Worked exercise: using PET-MAD-S 1.6 in UPET, determine the biaxial strain in its plane for which the mean nearest-neighbour distance of ZrHf2S6 (single layer) equals 2.559 Å to within 0.001 Å. We are restricted to the settings -0.75, 0, +0.75 and +1.5 %, since runs are possible at these and at no others.

Starting at 0 %, the result is 2.547 Å. As the current value is too low and stretching a crystal usually moves its atoms apart, the search moves to +0.75 %. This gives 2.553 Å.

A straight line through the last two runs reaches the target at about +1.50 %. The nearest available setting is +1.5 %, which gives 2.559 Å. This is within the tolerance, so the search stops here.

The table that follows lists each run in turn, in the order in which it was made.

```
strain (%)  mean nearest-neighbour distance (Å)
0                                         2.547
0.75                                      2.553
1.5                                       2.559
```